### Screening elemental crystals for a target value of transverse speed of sound

Among 8 elemental crystals, we look for one whose transverse speed of sound comes to 2.55 km/s within 0.07 km/s, calculating the transverse speed of sound with AM05 in Quantum ESPRESSO 7.5 for one candidate after another. For each of the candidates, the mean nearest-neighbour distance has been determined in previous calculations. The values are as follows.

| candidate | structure | mean nearest-neighbour distance (Å) |
|---|---|---|
| Al | fcc | 2.8333 |
| Ni | fcc | 2.4422 |
| Pd | fcc | 2.7412 |
| Te | P3_121 | 2.9178 |
| Hf | fcc | 3.1261 |
| Cu | fcc | 2.5122 |
| Mn | fcc | 2.4418 |
| Ir | fcc | 2.7032 |

Earlier results for elemental crystals show that those with a larger mean nearest-neighbour distance mostly have a lower transverse speed of sound. This guides the choice among the candidates.

We begin with Te, for which the calculation gives 1.87 km/s. As the last result is too low, we move to Pd, whose mean nearest-neighbour distance is smaller at 2.7412 Å, and obtain 2.16 km/s. The last two results, read as a straight line, place the target at a mean nearest-neighbour distance of about 2.5037 Å. This points to Cu, the nearest of the remaining candidates at 2.5122 Å, which gives 2.60 km/s. With this value inside the tolerance, the crystal in question has been found.